Finding the share of Se replaced by S that gives CdPb3Te2Se2 (R-3m) a chosen volume per atom

For CdPb3Te2Se2 (R-3m), the volume per atom depends on the share of Se replaced by S. We look for the setting that gives 28.50 Å³, within 0.07 Å³, using PBEsol in VASP. Runs can only be made at 0, 33.3, 50, 83.3 and 100 %.

The first run, at 33.3 %, gives 28.76 Å³.

We are above the target so far. To learn which way to go, we calculate at 0 % as well, which gives 29.24 Å³.

Drawing a straight line through the last two results, we expect the target near 51 %. We run at 50 %, the closest setting available, and obtain 28.52 Å³.

At 50 % we obtain 28.52 Å³, and the target is met. In total the search took three runs.